# Matching the strain normal to the plane of InFe2O4 (R-3m) to a target value through the biaxial strain in the (0001) plane

For InFe2O4 (R-3m), the biaxial strain in the (0001) plane giving a strain normal to the plane of −2.1 % (within 0.3 %) is determined by a series of PBEsol runs in VASP. No settings other than -3, -1.5, +1.5 and +3 % were considered in the runs.

At +3 %, the first run yields −3.0 %. It is known that a crystal that is stretched in a plane usually gets thinner across it. As the current value is too low, −1.5 % is run next and gives 1.6 %.

The target is estimated at about +2.1 % by a straight line through the last two points. A run at +1.5 %, the nearest available setting, gives −1.5 %. No setting meets the target. The neighbouring settings +1.5 % and +3 % give results on either side of −2.1 %, but neither lies within the tolerance. The closer of the two is +1.5 %, with −1.5 %. Linear interpolation between them reaches the target at about +2.1 %.